Calculations with PBE+D3(BJ), run in GPAW 26.7.0, were set up to find the strain along [100] under uniaxial stress at which the minimum direct gap of Al4Se3S3 (P2/m) reached 0.630 eV, give or take 0.005 eV. Only a fixed set of settings was available for the simulations: -1.5, -0.75, 0, +0.75 and +1.5 %.

The first run, at 0 %, gave 0.606 eV. Since the result fell short and a single run said nothing about the direction, +1.5 % was tried next. It gave 0.662 eV. The last two runs, joined by a straight line, pointed to roughly +0.64 %. At +0.75 %, the closest setting on offer, the result was 0.632 eV. With that, the target of 0.630 eV was met, and the search stopped.